## A search by Young's modulus among crystals of three elements

Question: which of 9 crystals of three elements has a Young's modulus of 170.5 GPa, within 8.0 GPa? The Young's modulus is calculated with PET-MAD-S 1.6 in UPET, one candidate at a time. Earlier calculations give the mean nearest-neighbour distance of each candidate:

| candidate | mean nearest-neighbour distance (Å) |
|---|---|
| TiTaAl4 (Amm2) | 2.72 |
| HfNF (P-1) | 2.06 |
| Pb8Te7Se (C2/m) | 3.23 |
| Cd2AsI (R-3m) | 2.89 |
| V3WAs4 (P-3m1) | 2.49 |
| Ca2ZnBi2 (Ibam) | 2.93 |
| HfSiC2 (P-4m2) | 1.98 |
| ZnSiBi2 (R3m) | 2.69 |
| TiInN2 (P4/mmm) | 2.22 |

Earlier results for crystals of three elements show a trend. Those with a larger mean nearest-neighbour distance mostly have a lower Young's modulus. This guides the choice.

First candidate: HfNF, giving 124.1 GPa.

The result is below the target. So the next pick is HfSiC2, with a smaller mean nearest-neighbour distance of 1.98 Å. It gives 165.6 GPa.

This crystal matches the target 170.5 GPa. The search stops after two runs.